This section describes a search over 13 crystals that contain rhenium. The target is a maximum zone-centre phonon frequency without LO shift of 549 cm⁻¹, with a tolerance of 80 cm⁻¹, and each maximum zone-centre phonon frequency without LO shift is computed with PBE in VASP, one candidate at a time.

The table below gives the mean nearest-neighbour distance for each candidate, taken from earlier calculations.

```
candidate           mean nearest-neighbour distance (Å)
TiRe (Cmmm)                                      2.6539
CaReH9 (P6_3/mmc)                                1.7684
CoRe2Si (F-43m)                                  2.5912
TiRe2Mo (Heusler)                                2.7052
CsReS4 (I4_1/amd)                                2.4414
TiReSi (P-62m)                                   2.5167
CsReSe4 (I4_1/amd)                               2.5717
NbRe (Cmmm)                                      2.7601
TaReSi4 (C2/m)                                   2.6349
AgRe (Cmmm)                                      2.6523
SrReH9 (P6_3/mmc)                                1.7809
Ni2ReSn (Heusler)                                2.6416
Ba2TlReO6 (Fm-3m)                                2.2180
```

In crystals that contain rhenium, as earlier results show, the maximum zone-centre phonon frequency without LO shift mostly decreases as the mean nearest-neighbour distance becomes larger. This served as our guide in the search.

1. The first candidate is Ba2TlReO6, and its maximum zone-centre phonon frequency without LO shift comes out as 795 cm⁻¹.
2. Since the value is too high, the next choice is CsReS4, with a larger mean nearest-neighbour distance of 2.4414 Å. Its result is 501 cm⁻¹.

That matches the target of 549 cm⁻¹, and the search stops after two runs.